We want the pressure at which the volume per atom of AlB3N4 (Imm2) reaches 9.85 Å³, within 0.06 Å³, and we find it with PBE+D3(BJ) calculations in Quantum ESPRESSO. Here the calculations cover 0, 1.5, 3, 4.5 and 6 GPa and no other settings.

We begin with 4.5 GPa, which gives 8.94 Å³. Right now we are too low. Here the physics helps: pressure lowers the volume per atom. That points us to 1.5 GPa, which gives 9.47 Å³. If we draw a straight line through the last two points, it reaches the target near -0.7 GPa. We run the closest available setting, 0 GPa, and get 9.88 Å³. This one lands close enough to 9.85 Å³, inside the tolerance, and the search ends.